# Picking out a crystal of wanted transverse speed of sound from crystals of space group P4/nmm that contain phosphorus

Among 9 crystals of space group P4/nmm that contain phosphorus, we look for a transverse speed of sound of 2.66 km/s within 0.05 km/s. Candidates are run one after another with MACE-MPA-0 in MACE. For each candidate, the mean nearest-neighbour distance from earlier calculations is as follows.

```
candidate	mean nearest-neighbour distance (Å)
NaMnP	2.505
TaPO5	1.621
MgSnP	2.573
Li2CeP2	2.500
NbPO5	1.609
In2AsP	2.747
WPO5	1.633
TaSiP	2.550
NaZnP	2.668
```

Among crystals of space group P4/nmm that contain phosphorus, a larger mean nearest-neighbour distance has mostly gone with a lower transverse speed of sound in earlier results, and the search uses this as a guide.

1. A first run on In2AsP yields 2.19 km/s.
2. Too low. Moving to a smaller mean nearest-neighbour distance, we try Li2CeP2 (2.500 Å) and get 2.65 km/s.

That matches the target of 2.66 km/s, and the search among crystals stops here.